Using r2SCAN in the unnamed plane-wave code, we calculate the effective electron mass of 13 crystals of space group P3m1 one by one until we find a value within 0.03 mₑ of 1.57 mₑ.

From earlier calculations, the minimum direct gap of each candidate is already known:

```
candidate    minimum direct gap (eV)
Zn4Te2SeS                       0.96
MgZnCdTe3                       1.55
AlIn4BN6                        0.38
Zn3Te2Se                        1.10
AlIn5As3P3                      0.79
MgZnSe2                         2.24
NaLiO2                          2.55
La2Y2Sc2O9                      3.43
Pb6TeSe5                        1.16
Al4GaIn7N12                     0.84
Si4SnC5                         2.61
ZnHgS2                          0.65
AlGa2In3As6                     0.35
```

For crystals of space group P3m1, previous results indicate that the effective electron mass mostly rises with the minimum direct gap: a larger minimum direct gap tends to mean a larger effective electron mass. The choice of candidate follows this trend.

First up is Zn4Te2SeS, with a calculated effective electron mass of 0.15 mₑ. Since the value is too low, the next choice is La2Y2Sc2O9, whose minimum direct gap of 3.43 eV is larger. It yields 1.59 mₑ. This crystal meets the target of 1.57 mₑ within the tolerance, so it is the one we were looking for, found after two runs.